The task is to find, among 16 crystals of two elements, a crystal with a maximum zone-centre phonon frequency without LO shift of 376 cm⁻¹, within 20 cm⁻¹. Each candidate is calculated in turn with RPBE in VASP. Earlier calculations give the bulk modulus of each candidate, listed below.

```
candidate,bulk modulus (GPa)
GaAs (zinc blende),51
ScBi (rock salt),53
LiGa2 (fluorite),31
HfN (rock salt),258
InP (zinc blende),54
InSb (zinc blende),32
SnC (zinc blende),114
AlP (zinc blende),79
SnO2 (rutile),156
ZnCu (CsCl type),101
SiC (zinc blende),206
RuSb2 (Pnnm),110
ScSb (rock salt),61
ZrN (rock salt),239
NbN (rock salt),296
RuAs2 (Pnnm),142
```

Among crystals of two elements, a higher bulk modulus has mostly gone with a higher maximum zone-centre phonon frequency without LO shift in earlier results, which helps us decide what to try. The search begins with SnO2, which gives 701 cm⁻¹. Since the result is above the target, we pick a crystal with a lower bulk modulus, namely LiGa2 (31 GPa). It gives 380 cm⁻¹. This crystal is the one we were looking for, and the search stops here.